Screening point defects in crystals that contain niobium for a specified defect formation energy

The target is a defect formation energy of 2.5 eV, within 0.2 eV, among 12 point defects in crystals that contain niobium. Calculations with PBE in VASP 6.6.1 were done for one candidate at a time. Earlier calculations give the maximum shift of a host atom for every candidate, as shown in the following table.

\begin{tabular}{lrrr}
\hline
candidate & crystal structure & defect & max. shift of a host atom (Å) \\
\hline
NbV2N3 & P-6m2 & Nb vacancy, cell of 23 atoms & 0.1 \\
HfNb3Al2C2 & P3m1 & Al vacancy (next to 6 Al and 6 Nb), cell of 31 atoms & 0.1 \\
Ta2Nb2AsP3 & Cm & Ta vacancy (next to 6 P), cell of 23 atoms & 0.1 \\
TaNbAl6 & P4/mmm & Al-on-Ta antisite, cell of 32 atoms & 0.0 \\
K2TaNbO6 & P4/mmm & K interstitial, cell of 31 atoms & 0.5 \\
TaNbB2O8 & I-4m2 & Ta-on-B antisite (site 2 of 2), cell of 48 atoms & 0.3 \\
Hf3Ti2NbN6 & Amm2 & Hf vacancy (site 1 of 3), cell of 23 atoms & 0.1 \\
NbWMoSi6 & I4mm & Mo-on-W antisite, cell of 36 atoms & 0.0 \\
TiTaNbC3 & P3m1 & Ta-on-Nb antisite, cell of 24 atoms & 0.0 \\
ZrTiNbN3 & Imm2 & Zr vacancy, cell of 29 atoms & 0.2 \\
NbCo2 & cubic Laves & Nb-on-Co antisite, cell of 24 atoms & 0.1 \\
NbVO5 & Cc & V vacancy, cell of 27 atoms & 1.3 \\
\hline
\end{tabular}

Among point defects in crystals that contain niobium, previous results show that the defect formation energy is mostly higher where the maximum shift of a host atom is larger, so the choice was guided by the maximum shift of a host atom.

The first candidate is the Hf vacancy in Hf3Ti2NbN6, and its defect formation energy comes out as 4.0 eV. As this is too high, a crystal with a smaller maximum shift of a host atom was needed, and the Al-on-Ta antisite in TaNbAl6, at 0.0 Å, gives 2.4 eV. As this falls within the tolerance, this crystal is the one sought, and no further crystals were examined.